**Tuning the mean nearest-neighbour distance of BaFeO3 (P6_3/mmc) by shear strain between [1-100] and [11-20]**

This study addressed the shear strain between [1-100] and [11-20] required for a mean nearest-neighbour distance of 2.054 Å in BaFeO3 (P6_3/mmc), within 0.001 Å. The mean nearest-neighbour distance was calculated with PBEsol using VASP. Only the settings 0, +2.25, +4.5 and +6.75 % were available for the calculations.

The first run, at 0 %, gave 2.068 Å. With the first result too high at an end of the available range, all remaining candidates lay on a single side. +2.25 % was tried next and gave 2.061 Å. A linear estimate based on the last two runs gave about +4.5 %, and the next calculation was made at the nearest setting, +4.5 %. It gave 2.054 Å. The result was accordingly accepted as matching the target of 2.054 Å, and the search was stopped.